The search covers 11 crystals that contain hafnium, of which one with a volume per atom of 18.4 Å³, to within 0.3 Å³, is required. Each candidate is calculated individually with CHGNet 0.3.0 in the chgnet package.

Known values of the mean atomic mass for all candidates are collected in the table below.

| candidate | structure | mean atomic mass (u) |
|---|---|---|
| HfRh3B | Pm-3m | 100 |
| HfTiCrN3 | I4mm | 53 |
| ZrHfSi2O8 | C222 | 38 |
| ZrHfMo4 | F-43m | 109 |
| Zr2HfTiO8 | Amm2 | 45 |
| La2HfCoO6 | Fm-3m | 61 |
| HfTi2Ta3N6 | Pmm2 | 75 |
| ZrHfTi2Si4Ge4 | C222 | 64 |
| Zr5HfN6 | C2/m | 60 |
| HfNbCN | R3m | 74 |
| ZrHfSi2 | P2_1/m | 81 |

In earlier results for crystals that contain hafnium, the mean atomic mass and the volume per atom mostly rise together, those with a higher mean atomic mass having a larger volume per atom. This serves as a guide to the choice.

The search begins with Zr5HfN6, whose volume per atom is calculated to be 12.2 Å³. To raise the result, the search moves to a higher mean atomic mass, selecting ZrHfMo4 (109 u). The value obtained is 18.3 Å³. With this value, the crystal meets the target of 18.4 Å³ and the search is complete after two runs.